Target: a band gap of 2.51 eV for HgCl (I4/mmm), to within 0.01 eV. Variable: biaxial strain in the (100) plane. Calculations: r2SCAN+D3(BJ), GPAW. Calculations are available only at -2, -1, 0, +1 and +2 %.

Starting at 0 %, the value obtained is 2.61 eV.

Above target, direction unknown. A second run at −2 % gives 2.65 eV.

That step went the wrong way, so the setting is changed to the other side, +1 %. Result: 2.57 eV.

Since the change was in the right sense but too small, +2 % is tried next, giving 2.51 eV.

This is within the tolerance of the target, and the search ends.